Calculations in VASP with HSE06 give the band gap of one candidate at a time. The search covers 9 crystals that contain selenium. The target is 3.5 eV, within 0.1 eV. Structure relaxation was done separately, with PBEsol.

We already have the mean atomic mass for all candidates:

| candidate | mean atomic mass (u) |
|---|---|
| NaLiAu2Se2 (P4mm) | 97 |
| Mg2TeSe (P-4m2) | 64 |
| ZrSeO (P2_13) | 62 |
| MgScSe2I (I-4m2) | 71 |
| Hg6Te5Se (P3m1) | 160 |
| Cd3TeSe2 (P-3m1) | 104 |
| PdPtSe2S2 (P2_1/c) | 87 |
| CdPb2SeS2 (P3m1) | 112 |
| NaLiSe (half-Heusler) | 36 |

Earlier results for crystals that contain selenium show a trend. Those with a higher mean atomic mass mostly have a smaller band gap. This guides the choice.

The first candidate is CdPb2SeS2. Its band gap comes out at 1.2 eV. Below target, so the search turns to a lower mean atomic mass. Mg2TeSe has 64 u and gives 2.8 eV. Draw a straight line through the last two results. It reaches the target near a mean atomic mass of 43 u. The closest remaining candidate is NaLiSe (36 u), which gives 3.5 eV. It meets the tolerance. This crystal is the answer, found after three runs.